Finding the pressure that gives Sr2MgNb2PbO9 (P-3m1) the wanted density

Using PBE in VASP, I vary the pressure until the density of Sr2MgNb2PbO9 (P-3m1) is 6.133 g/cm³ to within 0.040 g/cm³. For this, I am restricted to runs at 0, 5, 10, 15 and 20 GPa.

First setting tried: 5 GPa. Result: 6.370 g/cm³. The current value is too high, and pressure raises the density. That points me to 0 GPa, which came out at 6.159 g/cm³. Close enough to 6.133 g/cm³. Search done.